**Finding a crystal with a wanted bulk modulus among crystals of space group P-6m2 that contain nitrogen**

We calculate the bulk modulus of 10 crystals of space group P-6m2 that contain nitrogen with PBEsol in the unnamed plane-wave code, one candidate at a time, until one comes within 4.00 GPa of 364.99 GPa. Here is the formation energy for each candidate, as found in earlier calculations.

```
candidate,formation energy (eV/atom)
Zr2TiNbN4,-1.69
Y5GaN6,-1.40
TiW2CN2,-0.90
TiNb2CN2,-1.05
Nb3MoN4,-1.06
TiV2CN2,-1.03
V3MoN4,-1.19
TaNb5N6,-1.31
ZrHfN2,-1.87
TiTa2CN2,-1.07
```

In earlier results for crystals of space group P-6m2 that contain nitrogen, the bulk modulus was mostly higher where the formation energy was higher. We use that to pick the next candidate.

For Nb3MoN4, the first candidate, we get 348.45 GPa. We need to go up, so we try TiV2CN2, whose formation energy of −1.03 eV/atom is higher. The calculation gives 302.88 GPa. With TiV2CN2, the result moved away from the target. The formation energy is a useful guide here, but not a complete one. Since we fell short, the next choice is TiW2CN2, with a higher formation energy of −0.90 eV/atom. Its result is 365.20 GPa. The result lies within the tolerance, which makes this crystal the answer.